The target is a surface energy of 2.81 J/m², within 0.05 J/m². The candidates are 11 films with (10-10) faces that contain ruthenium. One candidate at a time is calculated with PET-OMat-S in UPET. The mean nearest-neighbour distance of every candidate is known from earlier calculations. It is listed below.

```
candidate           crystal structure    film  mean nearest-neighbour distance (Å)
Ru(10-10)                         hcp  11.6 Å                                2.634
NiRuSi(10-10)                   P-62m   5.8 Å                                2.384
ZrRuAs(10-10)                   P-62m  11.3 Å                                2.590
TiNb3Al2Ru6(10-10)              P-3m1  11.3 Å                                2.590
Al2Ru(10-10)                CdI2 type  14.8 Å                                2.535
Co3IrRu2(10-10)                 P-3m1   9.1 Å                                2.484
RuMoP(10-10)                    P-62m   5.2 Å                                2.383
RuRe(10-10)                      R-3m   6.3 Å                                2.608
TiNbAl2Ru4(10-10)                R-3m   3.7 Å                                2.475
IrRu(10-10)                     P-3m1   7.0 Å                                2.626
Ni2RuSi6(10-10)                 P-3m1  10.0 Å                                2.334
```

The choice of candidate follows a rule for films with (10-10) faces that contain ruthenium. In earlier results, a larger mean nearest-neighbour distance mostly came with a higher surface energy. The search starts with IrRu(10-10). The result is 2.67 J/m². A result that is too low calls for a larger mean nearest-neighbour distance. The candidate Ru(10-10) has 2.634 Å. It yields 2.83 J/m². This crystal is the one that was looked for.